# Choice of number of layers for a set electron affinity of CdCl2 (R-3m)

Which number of layers gives CdCl2 (R-3m) an electron affinity of 4.054 eV? The tolerance is 0.020 eV. Runs with HSE06@PBE in GPAW settle this. Before these calculations, all structures were relaxed with PBE+D3(BJ). Only the settings 1, 2, 3 and 5 layers are available for runs.

At 3 layers the result is 3.993 eV. The result is too low. A second point is needed to find the direction. At 1 layer the value is 3.699 eV.

The last change made matters worse. The setting 5 layers lies on the other side. It yields 4.059 eV. This value counts as a match for the target of 4.054 eV. The search ends here.